Among 14 crystals of space group R3, I'm looking for one whose band gap comes to 4.01 eV, within 0.20 eV. Method: PBE in CP2K 2026.2, one candidate per run.

Here is the formation energy for each candidate, taken from earlier calculations.

| candidate | formation energy (eV/atom) |
|---|---|
| CrAl3O6 | -2.7260 |
| Li2NbOsO6 | -1.9182 |
| Lu3ScAl2Ga2O12 | -2.9087 |
| ZnCuSn2O6 | -1.1488 |
| HfCd2SnO6 | -1.9242 |
| MgTiGeSnO6 | -2.0188 |
| Cr2BiAsO6 | -1.4111 |
| CsInPb2F6 | -2.2852 |
| Co4Si3Ge | -0.3786 |
| ScAlO3 | -3.2089 |
| Y3GaO6 | -3.0396 |
| AlGaBi2O6 | -1.6370 |
| Zr6CN3 | -1.2586 |
| Li2NbPO6 | -2.2149 |

The choice leans on earlier results for crystals of space group R3, where a higher formation energy has mostly meant a smaller band gap.

First candidate: Cr2BiAsO6. Its band gap comes out at 0.42 eV.

The result is below the target, so the next candidate should have a lower formation energy. Y3GaO6 has -3.0396 eV/atom and comes out at 4.00 eV.

This result fits, so this crystal is the answer and the search ends.